**Identification of a crystal with a given volume per atom among crystals that contain lanthanum**

The search concerned 15 crystals that contain lanthanum. A volume per atom of 16.223 Å³, with a tolerance of 0.700 Å³, was to be found, and the candidates were calculated one at a time at the PBEsol level with VASP 6.6.1. The mean atomic mass was available for every candidate in advance and is tabulated below.

```
candidate	mean atomic mass (u)
LaClO (P4/nmm)	63.45
LaNi2Si2 (I4/mmm)	62.49
LiLa3In4 (I4mm)	110.37
LaScS3 (P3m1)	56.01
LaFe2BiO6 (R3)	55.56
SrLaAlO4 (I4mm)	45.36
LaScAl2N4 (R-3m)	36.73
LaScO3 (P-3m1)	46.37
LaScFe2O6 (R32)	39.16
La2Fe3Ru3Si4 (P2/m)	71.74
LaAl2Ga5O12 (R3)	36.67
La2NiHgO6 (R-3)	63.31
La2Se2O (P2_1/c)	90.35
La2BiSb3 (Aem2)	142.01
LaV2InO8 (I-4m2)	40.30
```

Since, for crystals that contain lanthanum, a higher mean atomic mass has mostly been accompanied by a larger volume per atom in earlier results, candidates are chosen with this in view.

A first calculation for LaAl2Ga5O12 gave 10.146 Å³.

Since the last result was too low, a candidate with a higher mean atomic mass was taken. For LaClO (63.45 u), 18.888 Å³ was obtained.

A linear estimate from the last two results placed the target at a mean atomic mass of about 55.29 u. The nearest candidate left was LaFe2BiO6 (55.56 u), which gave 11.311 Å³.

A linear estimate from the last two results indicated a mean atomic mass of about 60.67 u. The nearest remaining candidate, LaNi2Si2 (62.49 u), yielded 15.869 Å³.

This crystal meets the tolerance and is recorded as the result of the search, which required four runs.